The density of YAlN2 (P3m1) as a function of pressure: locating the target

This part of the work searches over pressure for YAlN2 (P3m1) until its density matches 4.32 g/cm³ to within 0.02 g/cm³, using PBEsol calculations in CP2K. For now, the set of settings we can run is limited to 0, 1.5, 3 and 6 GPa.

The first run, at 0 GPa, gives 4.18 g/cm³. So far the result is too low. Since pressure raises the density, we moved to 1.5 GPa next, and that gave 4.23 g/cm³.

A linear estimate from the last two runs points to about 4.2 GPa. The nearest available setting is 3 GPa, and it gives 4.27 g/cm³. Following a straight line through the last two runs, the target should be near 4.9 GPa. At 6 GPa, the nearest setting available, we get 4.36 g/cm³. The search ends without a match. The target of 4.32 g/cm³ falls between the results for 3 GPa and 6 GPa, two neighbouring settings, yet both miss the tolerance. 6 GPa comes closest at 4.36 g/cm³, and interpolating linearly puts the target at roughly 4.7 GPa.

For reference, the full set of runs follows in the order they were carried out.

| pressure (GPa) | density (g/cm³) |
|---|---|
| 0 | 4.18 |
| 1.5 | 4.23 |
| 3 | 4.27 |
| 6 | 4.36 |